This entry seeks, among 9 crystals that contain niobium, one with a mean nearest-neighbour distance of 2.4157 Å, within 0.0200 Å. The mean nearest-neighbour distance is calculated for one candidate at a time with r2SCAN+rVV10+SOC in the unnamed plane-wave code.

The table lists the candidates with their known mean atomic masses.

```
candidate           mean atomic mass (u)
TaNbC2 (P-6)                       74.47
NbAl5Pt2 (I4/mmm)                  77.25
Ta2NbN3 (Amm2)                     82.80
NbWMo2S8 (P-6m2)                   60.43
TaNbP2 (P-6)                       83.95
Ta2NbP3 (Amm2)                     91.29
TaNbAl10Pt4 (Cmmm)                 82.75
NbSiC2 (P6_3mc)                    36.25
TaNbN2 (P-6)                       75.47
```

Within crystals that contain niobium, earlier results link a higher mean atomic mass to a larger mean nearest-neighbour distance in most cases, which guides the choice of candidates. Starting with TaNbC2 gives 2.1544 Å. With the result too low, Ta2NbP3 is chosen for its higher mean atomic mass of 91.29 u. It returns 2.5293 Å. The last two points, taken on a straight line, suggest a mean atomic mass of about 86.19 u. The best remaining match is TaNbP2, with 83.95 u, and its result is 2.4333 Å. That value meets the target of 2.4157 Å, so this crystal is the one looked for.